# Identification of a crystal with a target density among crystals that contain oxygen

Calculations with r2SCAN in VASP are used to search 12 crystals that contain oxygen for one with a density of 6.04 g/cm³, within 0.20 g/cm³. Only one candidate is calculated at a time. The search is guided by the mean atomic mass, which is known for each candidate and given in the table below.

```
candidate         structure  mean atomic mass (u)
CdO2                   Pa-3                    48
ZnO                P6_3/mmc                    41
Al2O           antifluorite                    23
In6WO12                 R-3                    56
Ag2O                  Pn-3m                    77
CdO2                 P6/mmm                    48
ZnGa2O4              spinel                    38
ZnH4C4O4                 C2                    14
Cd2O3                 P-3m1                    55
SrVO3      cubic perovskite                    37
ZnO               NiAs type                    41
La2O3                 P-3m1                    65
```

The selection is guided by earlier results for crystals that contain oxygen, in which a higher mean atomic mass mostly accompanies a higher density.

1. Ag2O is calculated first. The result is 7.17 g/cm³.
2. Since the result exceeds the target, the next candidate should have a lower mean atomic mass. La2O3 is chosen (65 u), and 6.61 g/cm³ is obtained.
3. A straight-line estimate gives a mean atomic mass of approximately 53 u for the target. Of the candidates left, Cd2O3 lies nearest, at 55 u, and a value of 7.02 g/cm³ is found.
4. The result for Cd2O3 has moved away from the target, contrary to the rule of thumb, so the mean atomic mass is evidently not all that matters. The search is nevertheless continued. As the result is too high, CdO2 (Pa-3) is taken next, its mean atomic mass of 48 u being lower. The calculation gives 6.34 g/cm³.
5. As the result is too high, ZnO (P6_3/mmc) is taken next, its mean atomic mass of 41 u being lower. The calculation gives 5.94 g/cm³.

The crystal sought has thus been found, after five runs.